At which strain along [100] under uniaxial stress does the volume per atom of GaInP2 (Cm) reach 24.181 Å³, within 0.010 Å³? Calculations with GFN1-xTB in tblite 0.8.0 answer this. The available settings are -0.75, 0, +0.75 and +1.5 %, and no other values can be run.

The search begins with a run at 0 %, which gives 24.102 Å³. The value so far is too low. Since stretching a crystal usually gives it more volume, the next setting to try is +0.75 %, which gives 24.175 Å³. This meets the target of 24.181 Å³ within the tolerance, and the search ends.